Among 13 crystals of space group P6_3/mmc, we look for one whose density equals 6.19 g/cm³ within 0.20 g/cm³. SIESTA calculates the density at the PBEsol+D3 level for one candidate at a time.

We have the mean atomic mass for all candidates in advance, as listed here.

| candidate | mean atomic mass (u) |
|---|---|
| GaAgO2 | 52.4 |
| Ag2CO3 | 46.0 |
| GaS | 50.9 |
| NaAgCO3 | 31.8 |
| SiO2 | 20.0 |
| AlAuO2 | 64.0 |
| Na2CO3 | 17.7 |
| AlCuO2 | 30.6 |
| AlAgO2 | 41.7 |
| Zn2In2O5 | 48.9 |
| Li2S | 15.3 |
| InSe | 96.9 |
| InTe | 121.2 |

Earlier results show a trend within crystals of space group P6_3/mmc. A higher mean atomic mass mostly comes with a higher density, which points to the next candidate.

We start with GaAgO2, which gives 7.32 g/cm³.

Above target. Next comes AlAgO2, with a lower mean atomic mass (41.7 u), and the result is 6.37 g/cm³.

The result lies within the tolerance, so this is the crystal we look for, found after two runs.